Using LDA (VWN) in FLEUR MaX-R8.1, we calculate the density of states near the Fermi level of one candidate after another from 10 crystals of space group Cmmm until one comes within 0.1 states/eV per atom of 1.5 states/eV per atom. The crystal structures had been relaxed beforehand with another method, PBE. The mean atomic mass of each candidate is known already. The values are these:

```
candidate  mean atomic mass (u)
NbWO4                      56.8
TiNbAl6                    37.8
NbVO4                      34.6
Nb4CN3                     53.2
NbV                        71.9
FeRu                       78.5
CoCu2Ag                    73.5
CoNiCu2                    61.2
V4CN3                      32.2
TaNb3N4                    64.5
```

Within crystals of space group Cmmm, earlier calculations suggest that a higher mean atomic mass usually comes with a higher density of states near the Fermi level. That tendency guides which candidate is tried next.

For the first candidate, Nb4CN3, the density of states near the Fermi level comes out at 0.4 states/eV per atom.

Since the value falls short of the target, the next candidate should have a higher mean atomic mass. This is FeRu, at 78.5 u, which yields 1.4 states/eV per atom.

The result fits the target, so this is the crystal in question. In all, two runs were made.